### Adjusting share of Se replaced by S to reach a target lattice parameter c in Ga2CuPSe2 (I-4m2)

For Ga2CuPSe2 (I-4m2), we look for the share of Se replaced by S that gives a lattice parameter c of 16.613 Å within 0.030 Å. The lattice parameter c is calculated with PET-OMAD-S, using UPET. Runs can be done at 0, 25, 50, 75 and 100 %, and at no other setting.

At 75 %, the first run gives 16.092 Å. Too low. A single run does not say which way to change the setting, so the next run is at 25 %. It gives 16.438 Å. Continuing in the same direction, we run at 0 %. The result is 16.620 Å. This result is within the tolerance, and the search ends after three runs. If we interpolate between the runs, the setting for exactly 16.613 Å is about 1.0 %.